Which of the crystals that contain selenium has the elastic constant C33 we want

The question is which of 10 crystals that contain selenium has an elastic constant C33 of 76 GPa, within 2 GPa. I calculated the elastic constant C33 for one candidate at a time, with Stillinger-Weber in LAMMPS.

From earlier calculations we have the mean nearest-neighbour distance for each candidate:

```
candidate	structure	mean nearest-neighbour distance (Å)
Zn4SeS3	P3m1	2.356
Zn6Te2SeS3	P3m1	2.432
Cd3HgSe2S2	P3m1	2.558
Hg4Te3Se	P-4m2	2.742
Zn5Se2S3	I-4m2	2.381
Cd8TeSe3S4	P3m1	2.566
Zn5Te2SeS2	R3m	2.452
Zn5Te3Se2	I-4m2	2.544
Zn2HgTe2Se	I-4m2	2.592
Zn5CdSe3S3	P3m1	2.407
```

Earlier results for crystals that contain selenium show that those with a larger mean nearest-neighbour distance mostly have a lower elastic constant C33. I used that to choose among the candidates.

Zn5CdSe3S3 came first. Its elastic constant C33 is 135 GPa.

The result is above the target. I moved to a crystal with a larger mean nearest-neighbour distance, Hg4Te3Se with 2.742 Å. It comes out at 59 GPa.

The value is too low. Next came Zn2HgTe2Se, with a smaller mean nearest-neighbour distance of 2.592 Å. That gives 83 GPa.

I stopped the search after three runs without a match. We were aiming for 76 GPa. The results and the search rule put the wanted mean nearest-neighbour distance between 2.592 Å and 2.742 Å. No candidate left untried has a mean nearest-neighbour distance in that window. The closest was Zn2HgTe2Se, with 83 GPa.